Among 11 crystals that contain nitrogen, the search looks for one with an effective hole mass of 0.352 mₑ (within 0.070 mₑ). Each candidate is calculated separately with SCAN in VASP 6.6.1. Before these calculations, all structures were relaxed with a different method, r2SCAN. Earlier calculations give the band gap for every candidate, as shown in the following table.

<table>
<tr><th>candidate</th><th>band gap (eV)</th></tr>
<tr><td>Al3BN4 (Cm)</td><td>4.09</td></tr>
<tr><td>TaSeN (C2/m)</td><td>0.59</td></tr>
<tr><td>ScAlN2 (Cm)</td><td>3.63</td></tr>
<tr><td>Hf3Si6Ge3N16 (P1)</td><td>3.36</td></tr>
<tr><td>Sc3Al3Ga2N8 (Cm)</td><td>1.92</td></tr>
<tr><td>AlInB2N4 (Cm)</td><td>1.29</td></tr>
<tr><td>GaAl3N4 (Cm)</td><td>4.07</td></tr>
<tr><td>YAlN2 (P4/nmm)</td><td>0.77</td></tr>
<tr><td>InBN2 (R3m)</td><td>1.12</td></tr>
<tr><td>ScAl4InN6 (C2/m)</td><td>2.92</td></tr>
<tr><td>Sc4AlN5 (R-3m)</td><td>0.53</td></tr>
</table>

Earlier results for crystals that contain nitrogen show that those with a larger band gap mostly have a larger effective hole mass. This guides the choice of candidates.

The first candidate is Al3BN4, and its effective hole mass comes out as 0.812 mₑ.

The last result is too high, so a crystal with a smaller band gap is next: Hf3Si6Ge3N16, whose band gap is 3.36 eV. It gives 2.207 mₑ.

Against the rule of thumb, the result moved away from the target with Hf3Si6Ge3N16. The band gap does not account for everything, so the search goes on. To bring the result down, the search picks a crystal with a smaller band gap: Sc4AlN5 (0.53 eV). It gives 0.407 mₑ.

This is the crystal that was looked for, found after three runs.